For InAlN2 (P3m1), the goal is a surface energy of 1.206 J/m² within 0.010 J/m², and SevenNet-l3i5 calculations in SevenNet are used to find the thickness of a film with (11-20) faces that achieves it. Because the runs could be performed only at 5, 6.7, 8.3 and 10 Å, the search for the wanted value is restricted to these settings.

A first calculation at 5 Å gives 1.364 J/m². With the first run at a limit of the range and its value too high, the search could move in one direction only. It turned next to 6.7 Å, and the result was 1.231 J/m². Continuing in the same direction, a run at 8.3 Å gives 1.200 J/m², since the last step had not gone far enough. This lies within the tolerance, so the search ends here.

All of these runs are collected in the following table in the order in which they were carried out.

| thickness (Å) | surface energy (J/m²) |
|---|---|
| 5 | 1.364 |
| 6.7 | 1.231 |
| 8.3 | 1.200 |